Target: a volume per atom of 30.83 Å³ for Ba3Zr2Te3S4 (I4mm), with a tolerance of 0.20 Å³. The setting to vary is the pressure, and the calculations use PET-OMAD-S in UPET 0.3.1. Only the settings 0, 2, 4 and 6 GPa are available, so the search is limited to these values.

The search opens with a run at 4 GPa, which gives 28.36 Å³. The current value is too low. From physics, pressure lowers the volume per atom. That points us to 2 GPa, and the run gives 29.37 Å³. The linear estimate from the last two runs puts the target near -0.9 GPa. We run at 0 GPa, the closest setting available, and get 30.79 Å³. This is within the tolerance, so the search ends here.